### Finding the share of Sc replaced by Y at which Sc2InN3 (Pmmm) reaches a target maximum zone-centre vibration frequency

At which share of Sc replaced by Y does the maximum zone-centre vibration frequency of Sc2InN3 (Pmmm) reach 537.37 cm⁻¹, within 3.00 cm⁻¹? This section answers the question with MACE-MPA-0 calculations in MACE. Calculations are available only at 25, 50, 75 and 100 %.

At 100 %, the starting point, the value is 525.10 cm⁻¹.

A value that is too low at the extreme setting of the range leaves only one direction open. The search continued with 75 % and obtained 539.08 cm⁻¹. With this result inside the tolerance, the search is complete.